### Target volume per atom for Al2O3 (R-3c): search over biaxial strain in the (0001) plane

This search targets a volume per atom of 9.177 Å³, within 0.020 Å³, for Al2O3 (R-3c), varying the biaxial strain in the (0001) plane. All runs use RPBE in GPAW. Calculations are available only at the following settings: -0.75, 0, +0.75 and +1.5 %.

The search starts at +0.75 %, with a result of 9.136 Å³.

It is known that stretching a crystal usually gives it more volume. As the value was too low, the search moved to +1.5 %, and the result was 9.241 Å³.

The target of 9.177 Å³ falls between the results for +0.75 % and +1.5 %, which are neighbouring settings. Both results miss it by more than the tolerance. The nearest is +0.75 %, which gives 9.136 Å³. On a straight line between the two, the target corresponds to roughly +1.04 %.